**Search among crystals that contain lead for a target band gap**

The question is which of 11 crystals that contain lead has a band gap of 2.610 eV, within 0.100 eV. The band gap is calculated for one candidate at a time with LDA in GPAW. Prior to these calculations, the structures were relaxed with PBEsol.

For each candidate, the mean atomic mass is known beforehand. These values are listed here.

```
candidate  structure  mean atomic mass (u)
SnPbTeSe      P4/mmm                 133.1
Pb4TeSe2S       Pmmm                 143.3
SnPb2Se3      I4/mmm                 128.3
SrHf2PbO6      I-42m                  74.8
Pb2SeS          R-3m                 131.4
BaAg2Pb         R-3m                 140.1
BaPbS2O6      P2_1/m                  50.5
ScNbPb2O6       Amm2                  64.8
PbSb2O6        P-31m                  60.7
CdPbTe2         R-3m                 143.7
HfTiPb2O6       Pmm2                  73.7
```

Earlier results for crystals that contain lead show that those with a higher mean atomic mass mostly have a smaller band gap. This was used to guide the choice of candidates.

1. The first candidate is BaPbS2O6, for which 3.443 eV is obtained.
2. Since the value is too high, a higher mean atomic mass is looked for. HfTiPb2O6 (73.7 u) is chosen and gives 2.264 eV.
3. Fitting a straight line to the last two results gives a mean atomic mass of about 66.9 u. So ScNbPb2O6 is next, at 64.8 u. Its result is 2.634 eV.

The target of 2.610 eV is met within the tolerance, so this crystal is the one that was looked for.